**Which of the crystals that contain gallium has the wanted formation energy**

Question: which of 12 crystals that contain gallium has a formation energy of -0.5280 eV/atom, within 0.0300 eV/atom? Method: PET-MAD-S 1.6 in UPET, one candidate per run.

Each candidate is listed below with its mean atomic mass, which is already known.

| candidate | structure | mean atomic mass (u) |
|---|---|---|
| NaGaSe2 | I4/mcm | 62.7 |
| GaHgTe2 | I4/mcm | 131.4 |
| ScGaAs2 | R-3m | 66.1 |
| GaTlAs2 | P4/mmm | 106.0 |
| Ga3SbP2 | P3m1 | 65.5 |
| GaAlAs2 | P1 | 61.6 |
| AlGa2As2P | Imm2 | 57.9 |
| Ga2Cu2TeS3 | C2 | 61.3 |
| Al3GaB2P6 | Cm | 29.8 |
| AlGa3F12 | Im-3m | 29.0 |
| Al3GaSb3N | Cm | 66.2 |
| AlGaIn2B2As6 | Cm | 66.5 |

Earlier results for crystals that contain gallium show that a higher mean atomic mass mostly goes with a higher formation energy. This guides the choice of candidates. Starting with GaTlAs2 gives 0.1147 eV/atom. Too high. AlGaIn2B2As6 is chosen next for its lower mean atomic mass of 66.5 u. The result is -0.1649 eV/atom. This is too high. A crystal with a lower mean atomic mass is next: AlGa2As2P, with 57.9 u. It gives -0.5262 eV/atom. This crystal is the match. The search took three runs.